Tuning the density of ZrTi5N6 (C2/m) by strain along [010] under uniaxial stress

For ZrTi5N6 (C2/m), we want the strain along [010] under uniaxial stress at which its density equals 5.92 g/cm³ within 0.01 g/cm³. Runs with PBEsol in the unnamed code settle this. The settings available for the runs were -1.2, 0, +1.2 and +2.4 %, and no others.

The search begins at +2.4 %, with a result of 5.81 g/cm³.
The value so far is too low. Since stretching a crystal usually lowers its density, the next setting should lie on the side that corrects this, so we try +1.2 %, which gives 5.85 g/cm³.
A linear estimate from the last two runs puts the target near −0.9 %, so we run at −1.2 %, the closest setting available, and get 5.92 g/cm³.
The result is within the tolerance, so the search is complete after three runs in total.